Which of 9 crystals of four elements has a reflectance at 589 nm of 24 %, within 2 %? The reflectance at 589 nm is calculated with SCAN in VASP, one candidate at a time. Structures had been relaxed with r2SCAN before these calculations.

Each candidate's band gap is already known from earlier calculations, as listed below.

| candidate | band gap (eV) |
|---|---|
| GaCd2AgO4 (I-42m) | 0.000 |
| In3SbAsP (Pm) | 0.000 |
| Sr2SiGeO6 (P4/mmm) | 1.764 |
| Sr2SiGeO6 (Pmma) | 1.579 |
| Ga2InAgS4 (I4/m) | 0.453 |
| GaCd2AgO4 (Ama2) | 0.000 |
| Cu2HgGeS4 (I-42m) | 0.228 |
| CdHgSn2Se2 (Pmma) | 0.000 |
| CdHgSn2Se2 (Pccm) | 0.000 |

Earlier results for crystals of four elements suggest that a larger band gap usually comes with a lower reflectance at 589 nm. The search uses this.

1. Starting with CdHgSn2Se2 (Pccm) gives 54 %.
2. The last result is too high. A larger band gap points to Sr2SiGeO6 (Pmma) (1.579 eV), which gives 12 %.
3. That is too low, so the next candidate has a smaller band gap: Ga2InAgS4, at 0.453 eV. It gives 24 %.

This crystal meets the target of 24 %, and the search ends after three runs.